**Searching elemental crystals for a given elastic constant C33**

Among 10 elemental crystals, we look for one with an elastic constant C33 within 4.00 GPa of 80.01 GPa. Calculations with PET-OMAD-S in UPET 0.3.1 are run for one candidate at a time.

For each candidate the mean nearest-neighbour distance is already known from earlier calculations:

```
candidate,structure,mean nearest-neighbour distance (Å)
Na,I4/mmm,3.61
Si,I4/mmm,2.34
Ta,hcp,2.92
Sc,hcp,3.17
Te,P3_221,2.94
Y,hcp,3.48
Mg,hcp,3.16
In,P6/mmm,3.02
Si,R-3,2.36
Sb,P6/mmm,3.08
```

For elemental crystals, earlier results show that mean nearest-neighbour distance and elastic constant C33 mostly move in opposite directions: a larger mean nearest-neighbour distance usually means a lower elastic constant C33. The choice follows from this.

For the first candidate, Si (R-3), the calculation gives 165.97 GPa. To bring the value down, we pick a crystal whose mean nearest-neighbour distance is larger: Ta, at 2.92 Å. The result is 282.44 GPa. Contrary to expectation, the result for Ta lies further from the target. The mean nearest-neighbour distance is only a rough guide, and we continue. To bring the value down, we pick a crystal whose mean nearest-neighbour distance is larger: Na, at 3.61 Å. The result is 8.70 GPa. The linear estimate from the last two results is a mean nearest-neighbour distance of about 3.43 Å. Of the crystals left, Y, at 3.48 Å, is nearest, and it gives 64.74 GPa. The value falls short of the target, which points to a crystal with a smaller mean nearest-neighbour distance. Sc has 3.17 Å, and its calculation gives 78.96 GPa. The search is therefore complete after five runs, and this crystal is the answer.